Aim: find among 12 crystals of space group P-6m2 one whose formation energy is -0.87 eV/atom, within 0.07 eV/atom. Candidates are run one by one with r2SCAN in VASP 6.6.1. The table below gives the mean nearest-neighbour distance of every candidate, taken from earlier calculations.

| candidate | mean nearest-neighbour distance (Å) |
|---|---|
| Ti4AlGeC2 | 2.2877 |
| NiCu6Pt | 2.5358 |
| AlRu7 | 2.6247 |
| KSrCO3F | 1.8322 |
| CsZnSb | 3.0975 |
| ZnIn2SiO6 | 1.8992 |
| Na2BrN | 2.4235 |
| Pt4SiGe | 2.5219 |
| InAgSn2 | 2.8850 |
| Sc2GaN3 | 2.0934 |
| Ta6AlSiC4 | 2.2906 |
| RbIn6Ag4 | 2.9729 |

Among crystals of space group P-6m2, a larger mean nearest-neighbour distance has mostly gone with a higher formation energy in earlier results. The search uses this as a guide.

Starting with CsZnSb: -0.51 eV/atom. That is too high, so a crystal with a smaller mean nearest-neighbour distance is next: InAgSn2, whose mean nearest-neighbour distance is 2.8850 Å. It gives 0.12 eV/atom. InAgSn2 went the wrong way, contrary to the rule of thumb. Clearly mean nearest-neighbour distance does not settle the matter on its own, and we carry on. As the result is above the target, the next candidate should have a smaller mean nearest-neighbour distance. Pt4SiGe, at 2.5219 Å, comes out at -0.32 eV/atom. By a linear estimate the target sits at a mean nearest-neighbour distance of about 2.0680 Å, so the next candidate is Sc2GaN3, with 2.0934 Å, the nearest of those left. Result: -1.46 eV/atom. The last two results, joined by a straight line, point to a mean nearest-neighbour distance of about 2.3152 Å. Running Ta6AlSiC4 (2.2906 Å), the nearest remaining, gives -0.63 eV/atom. Linear estimate from the last two results: a mean nearest-neighbour distance of about 2.2336 Å. The closest remaining candidate is Ti4AlGeC2, at 2.2877 Å, which gives -0.87 eV/atom. This is the crystal we were looking for, so the search stops here.